For NaNbO3 (Pna2_1), the volume per atom depends on biaxial strain in the (001) plane. The aim is a value of 11.12 Å³, within 0.03 Å³. The calculations are done with LDA in GPAW 26.7.0. The settings at which a calculation may be performed are restricted to -1.5, 0, +1.5 and +3 %.

The search begins at +1.5 %. There the value is 11.51 Å³. So far the result was too high. It is known that stretching a crystal usually gives it more volume. That pointed to −1.5 % as the next setting. The run gave 11.12 Å³. The target is met within the tolerance. That ends the search after two runs.